# Matching the mean nearest-neighbour distance of AlGaSbAs (R3m) to a goal through the biaxial strain in the (0001) plane

At what biaxial strain in the (0001) plane does the mean nearest-neighbour distance of AlGaSbAs (R3m) come to 2.5168 Å, within 0.0010 Å? Calculations with PBEsol in VASP answer this. The available settings are limited to 0, +0.8, +1.6 and +2.4 %.

Starting at +1.6 %, the result is 2.5300 Å. Our current value is too high, and stretching a crystal usually moves its atoms apart. The search therefore moves to +0.8 %, which gives 2.5231 Å.

A linear estimate from the last two runs points to about +0.07 %. The nearest setting we can use is 0 %, and it gives 2.5162 Å. The result falls within the tolerance, so the search is finished after three runs.